Finding a crystal with a target electron affinity among films that contain zinc

Out of 13 films that contain zinc, which has an electron affinity of 3.91 eV, within 0.05 eV? I computed candidates one after another with PBEsol in VASP. Each candidate's band gap, from earlier calculations:

```json
[
  {"candidate": "ZnGeO3(11-20)", "crystal structure": "R3c", "film": "10.1 Å", "band gap (eV)": 1.127},
  {"candidate": "Zn2HgTe2Se(100)", "crystal structure": "Imm2", "film": "4.3 Å", "band gap (eV)": 1.533},
  {"candidate": "MgZn3S4(100)", "crystal structure": "Pmn2_1", "film": "7.7 Å", "band gap (eV)": 2.823},
  {"candidate": "Zn5Se2S3(110)", "crystal structure": "–", "film": "10 Å, Se at the surface", "band gap (eV)": 2.099},
  {"candidate": "ZnSiO3(100)", "crystal structure": "C2/m", "film": "17.6 Å", "band gap (eV)": 1.474},
  {"candidate": "Zn2Cd3Se2S3(11-20)", "crystal structure": "R3m", "film": "4.1 Å", "band gap (eV)": 2.194},
  {"candidate": "HgZnTe2(11-20)", "crystal structure": "R3m", "film": "6.7 Å", "band gap (eV)": 1.074},
  {"candidate": "ZnBeCdSe3(11-20)", "crystal structure": "P3m1", "film": "5.9 Å", "band gap (eV)": 1.963},
  {"candidate": "Zn2HgTe3(11-20)", "crystal structure": "P3m1", "film": "8.8 Å", "band gap (eV)": 1.262},
  {"candidate": "Zn2TeS(11-20)", "crystal structure": "P3m1", "film": "6.1 Å", "band gap (eV)": 2.101},
  {"candidate": "ZnCdHgS3(11-20)", "crystal structure": "P3m1", "film": "8.0 Å", "band gap (eV)": 1.453},
  {"candidate": "ZnCd2Te2S(11-20)", "crystal structure": "P3m1", "film": "8.6 Å", "band gap (eV)": 1.480},
  {"candidate": "CaZn2Sb2(10-11)", "crystal structure": "P-3m1", "film": "13.6 Å", "band gap (eV)": 0.234}
]
```

Going by past results for films that contain zinc, those with a larger band gap mostly show a smaller electron affinity, and the candidate is chosen accordingly.

First up: ZnBeCdSe3(11-20), giving 3.85 eV.

Too low. A smaller band gap should help, so the next candidate is Zn2HgTe2Se(100), with a band gap of 1.533 eV. It gives 3.80 eV.

Zn2HgTe2Se(100) breaks the rule of thumb and moves away from the target. The band gap isn't everything. As the value fell short of the target, ZnCdHgS3(11-20), whose band gap is smaller at 1.453 eV, was calculated next and gave 4.44 eV.

Too high. A larger band gap should help, so ZnCd2Te2S(11-20) (1.480 eV) comes next and yields 3.93 eV.

3.93 eV for ZnCd2Te2S(11-20) is close enough to 3.91 eV. That took four runs.